Which of 8 films with (001) faces has an electron affinity of 2.00 eV, within 0.20 eV? To find out, we run PBEsol calculations in SIESTA, one candidate per run. We can write down the mean nearest-neighbour distance for each candidate, since earlier calculations already give it:

| candidate | crystal structure | film | mean nearest-neighbour distance (Å) |
|---|---|---|---|
| NaCl(001) | rock salt | 11.2 Å | 2.788 |
| CaBr2(001) | rutile | 4.4 Å | 2.771 |
| Ba2TiO4(001) | I4/mmm | 6.7 Å | 2.196 |
| NaIO4(001) | I4_1/a | 8.8 Å | 1.942 |
| SnO2(001) | rutile | 9.6 Å | 2.034 |
| LaNbO4(001) | I4_1/a | 8.8 Å | 1.959 |
| BaLaHfBiO6(001) | – | 9 Å, Bi at the surface | 2.165 |
| PbF2(001) | P4_12_12 | 6.0 Å | 2.353 |

Because earlier results for films with (001) faces show a larger mean nearest-neighbour distance mostly paired with a smaller electron affinity, the mean nearest-neighbour distance guides which candidate to try.

The search opens with NaIO4(001), with an electron affinity of 6.25 eV.

The value is too high. A crystal with a larger mean nearest-neighbour distance is taken next, CaBr2(001) (2.771 Å), and gives 2.05 eV.

Here we have it: this crystal is the one we wanted.